# Exercise: setting the lattice parameter b of Li3AlGa2O6 (C2/m) by changing the share of O replaced by S

Using PBEsol in VASP 6.6.1, we search for the share of O replaced by S at which the lattice parameter b of Li3AlGa2O6 (C2/m) equals 9.17 Å within 0.09 Å. The settings you can choose from are 0, 16.7, 83.3 and 100 %, and nothing in between can be run.

Our first run is at 0 %. The result is 8.64 Å. Our first run sat at the end of the range of settings, and its value came out too low. Only settings on one side remain, so we try 83.3 % next, which gives 10.26 Å.

From a straight line through the last two points, the target should lie near 27 %. The closest setting we can use is 16.7 %, and there the result is 9.13 Å. This lies within the tolerance of the target, so no further runs are needed.